The question addressed here is what pressure gives Mn2Ni2N (Cmmm) a mean nearest-neighbour distance of 1.9202 Å, to within 0.0020 Å. Each step is a calculation with MACE-MPA-0, carried out in MACE. The available settings are limited to 0, 3, 6 and 12 GPa.

A first calculation at 0 GPa returns 1.9316 Å.

The value so far is too high. Since pressure usually brings the atoms closer together, the next run used 3 GPa, which gave 1.9216 Å. This meets the target within the tolerance, and the search finished after two runs.